## Picking one of the crystals of two elements by its density

We search 8 crystals of two elements for a density of 5.059 g/cm³. The tolerance is 0.100 g/cm³. Candidates are calculated one at a time with r2SCAN+D3(BJ) in the unnamed plane-wave code.

The table gives the known mean atomic mass of each candidate:

```json
[
  {"candidate": "Bi2Se3", "structure": "Pnma", "mean atomic mass (u)": 131},
  {"candidate": "Ti2In", "structure": "P6_3/mmc", "mean atomic mass (u)": 70},
  {"candidate": "H11C19", "structure": "P2_1/c", "mean atomic mass (u)": 8},
  {"candidate": "HfS2", "structure": "R-3m", "mean atomic mass (u)": 81},
  {"candidate": "Ga2Te5", "structure": "C2/m", "mean atomic mass (u)": 111},
  {"candidate": "SbS2", "structure": "C2/m", "mean atomic mass (u)": 62},
  {"candidate": "TiSi2", "structure": "Fddd", "mean atomic mass (u)": 35},
  {"candidate": "NbTe2", "structure": "R3m", "mean atomic mass (u)": 116}
]
```

Earlier results on crystals of two elements help here. Where the mean atomic mass is higher, the density is mostly higher. The next candidate is chosen on this basis.

First candidate: Ti2In, with a density of 6.465 g/cm³. The result is too high. TiSi2 has a lower mean atomic mass, namely 35 u. It comes out at 4.207 g/cm³. Linear estimate from the last two results: mean atomic mass about 48 u. Closest remaining candidate SbS2 (62 u) gives 4.433 g/cm³. The search ends here without a match. From the results so far and the rule that guided the search, the wanted crystal should have a mean atomic mass between 62 u and 70 u. None of the untried candidates has a mean atomic mass in that range. The closest result was that of SbS2, at 4.433 g/cm³.